**Searching among films with (010) faces for a wanted ionisation energy**

Among 14 films with (010) faces, we look for one with an ionisation energy of 5.322 eV, to within 0.100 eV. Calculations use LAK in VASP 6.6.1, one candidate per run. The geometries were taken from an earlier relaxation with PBE. The candidates and their band gap, as found in earlier calculations, are these:

| candidate | crystal structure | film | band gap (eV) |
|---|---|---|---|
| Si2GeN4(010) | P2_1/m | 7.5 Å | 1.33 |
| Ge3TeSeS(010) | Cm | 4.0 Å | 1.27 |
| CuAgS(010) | Cmcm | 13.7 Å | 0.73 |
| HfTiO4(010) | P2_1/m | 7.3 Å | 4.02 |
| MgSiN2(010) | Pna2_1 | 6.5 Å | 3.14 |
| Al3Ga3Bi2SbAs3(010) | Cm | 6.4 Å | 0.44 |
| AlGaIn2As4(010) | Cm | 6.3 Å | 0.83 |
| Al2GaAs2P(010) | Imm2 | 6.0 Å | 0.96 |
| TiO2(010) | Pnma | 9.4 Å | 3.46 |
| MgV2O6(010) | C2/m | 3.5 Å | 2.80 |
| Sn2SO3(010) | – | 12 Å, S at the surface | 0.40 |
| AlGaInP3(010) | Cm | 8.0 Å | 1.97 |
| Al2InP3(010) | – | 12 Å, P at the surface | 1.72 |
| LuSc2N3(010) | Immm | 6.9 Å | 0.71 |

Earlier results for films with (010) faces show that those with a larger band gap mostly have a higher ionisation energy. We use this to guide the choice.

We start with Al3Ga3Bi2SbAs3(010). Its ionisation energy comes out as 4.918 eV.

Because the result is too low, AlGaIn2As4(010) is calculated next. Its band gap of 0.83 eV is larger, and it yields 5.326 eV.

The result is close enough to 5.322 eV, so we have found the crystal we were after.